A target Young's modulus among crystals that contain gallium

Which of 16 crystals that contain gallium has a Young's modulus of 169.12 GPa, within 6.00 GPa? We calculate the Young's modulus one candidate at a time with PET-MAD-S 1.6 in UPET 0.3.1.

The table below lists the mean nearest-neighbour distance for each candidate, taken from earlier calculations.

\begin{tabular}{lrr}
\hline
candidate & structure & mean nearest-neighbour distance (Å) \\
\hline
Al2Ga2InSb5 & R3m & 2.68 \\
ScAl2GaN4 & P-42m & 1.94 \\
Al2GaIn2P5 & R3m & 2.40 \\
AlGaAu & R-3m & 2.60 \\
Al3GaBiSb3 & Pmm2 & 2.68 \\
Ga5SbAs2P2 & Cm & 2.41 \\
GaIn6Sb7 & R3m & 2.79 \\
YGa3N4 & P-43m & 2.01 \\
Cs2LiGaH6 & P-3m1 & 2.07 \\
Al3GaBi2SbP & Cm & 2.53 \\
Ga2BSb3 & P3m1 & 2.46 \\
Ga2InAsP2 & I-4m2 & 2.43 \\
Ga2In6Te6SeS & P1 & 2.92 \\
ZnGaCuSb2 & Pmmm & 2.68 \\
Al3Ga3As4P2 & Cm & 2.40 \\
Al5Ga3Sb4As4 & Cm & 2.52 \\
\hline
\end{tabular}

Earlier results for crystals that contain gallium point to a trend. A larger mean nearest-neighbour distance mostly comes with a lower Young's modulus, so we pick candidates accordingly.

The calculation for ScAl2GaN4, our first candidate, gives a Young's modulus of 229.62 GPa.

That result is too high, so a crystal with a larger mean nearest-neighbour distance comes next: Al2GaIn2P5, whose mean nearest-neighbour distance is 2.40 Å. It gives 99.16 GPa.

From the last two results, a linear estimate places the target at a mean nearest-neighbour distance of about 2.15 Å. Among the candidates left, Cs2LiGaH6 with 2.07 Å is nearest. It gives 29.10 GPa.

This step, to Cs2LiGaH6, went against the expected trend and away from the target. So the mean nearest-neighbour distance is only part of the picture, and the search continues. Because the result is too low, YGa3N4 is calculated next. Its mean nearest-neighbour distance of 2.01 Å is smaller, and it yields 171.34 GPa.

YGa3N4 meets the target with 171.34 GPa, after four runs.